**Share of As replaced by N as a control on the lattice parameter a of AlAs (zinc blende)**

Calculations with LDA in Quantum ESPRESSO 7.5 serve to locate the share of As replaced by N at which AlAs (zinc blende) reaches a lattice parameter a of 5.52 Å, within 0.07 Å. Only the settings 0, 25, 50, 75 and 100 % were available for the runs.

The search begins at 50 %, with a result of 4.96 Å. The result lies below the target. To find out which way to move, the next run is made at 100 %, which gives 4.35 Å.

Linear estimation from the last two runs gives about 4 %. At 0 %, the closest setting available, the result is 5.64 Å. Since the results at 0 % and 50 % bracket the target, 25 % is tried next and gives 5.29 Å. Since the target of 5.52 Å falls between the results for 0 % and 25 %, and no setting lies between these two, no run can meet the tolerance. Setting 0 % gives the closest value, 5.64 Å. Interpolating linearly, the target would be reached at about 9 %.